**Tuning the lattice parameter c of GeO2 (rutile) by pressure**

We want to find the pressure at which GeO2 (rutile) has a lattice parameter c of 2.8681 Å, within 0.0006 Å. The runs are done with r2SCAN+D3(BJ), using GPAW. It is worth stating the constraint explicitly: the only settings available for runs are 0, 1.5, 3 and 6 GPa.

The first run, at 0 GPa, gives 2.8704 Å. The value so far is too high. Since pressure usually shortens the lattice parameters, the next setting should lie on the side this indicates, and so we take 1.5 GPa, which gives 2.8677 Å. With this the target of 2.8681 Å is reached within the tolerance, and the search ends after two runs. Between the runs, by interpolation, precisely 2.8681 Å corresponds to about 1.28 GPa.